The question is which of 16 crystals of three elements has a density of 5.216 g/cm³, within 0.200 g/cm³. The density is calculated for one candidate at a time with rSCAN in VASP 6.6.1.

Below are the candidates together with their mean atomic mass, which is known already.

| candidate | mean atomic mass (u) |
|---|---|
| Zr3ZnCu2 (Fd-3m) | 77.69 |
| ZrSnO3 (P4mm) | 51.59 |
| Ti2InN (R3m) | 56.14 |
| MgZnO2 (R-3m) | 30.42 |
| Ga3As2P (P3m1) | 65.00 |
| EuNiGe3 (I4mm) | 85.71 |
| AlIn2Sb3 (I-4m2) | 103.65 |
| TiTaC2 (R-3m) | 63.21 |
| NaNbO3 (P4mm) | 32.78 |
| Sc2SeO2 (I4/mmm) | 40.18 |
| Ta6AlSb (Pm-3) | 154.31 |
| Y2AlN3 (P-3m1) | 41.14 |
| ScIn2N3 (P3m1) | 52.77 |
| Ge3Sn3N8 (R-3m) | 49.01 |
| Pb4Se3S (Pm-3m) | 137.22 |
| Zr3HfO8 (P-4m2) | 48.35 |

Since earlier results for crystals of three elements show that a higher mean atomic mass mostly comes with a higher density, that relation is used to decide which candidate to try.

Starting with TiTaC2, the calculation gives 9.873 g/cm³.

That is too high, so the next candidate should have a mean atomic mass that is lower: MgZnO2, with 30.42 u. It gives 5.341 g/cm³.

This is the crystal we were looking for, so the search stops here.